We want to know at what biaxial strain in the (0001) plane the mean nearest-neighbour distance of MgZnHgS3 (P3m1) comes to 2.4275 Å, give or take 0.0007 Å. To find out, we run MACE-MPA-0 in MACE. The available settings are -2.4, -1.6, -0.8 and 0 %. Nothing in between can be computed.

Starting at 0 %, we obtain 2.4327 Å. It helps to remember that stretching a crystal usually moves its atoms apart. Our value is too high, so -1.6 % is the next setting on the right side, and it gives 2.4256 Å. From the last two runs, a linear estimate puts the target at roughly -1.17 %. We run at -0.8 %, as close as we can get, and obtain 2.4291 Å. Between -1.6 % and -0.8 % there is no further setting to try, and neither of them lands within the tolerance of the target. Of the two, -0.8 % comes closest with 2.4291 Å. If we draw a straight line between the results, 2.4275 Å is reached at about -1.17 %.

Below is the full list of runs, kept in the order in which they were made.

| strain (%) | mean nearest-neighbour distance (Å) |
|---|---|
| 0 | 2.4327 |
| -1.6 | 2.4256 |
| -0.8 | 2.4291 |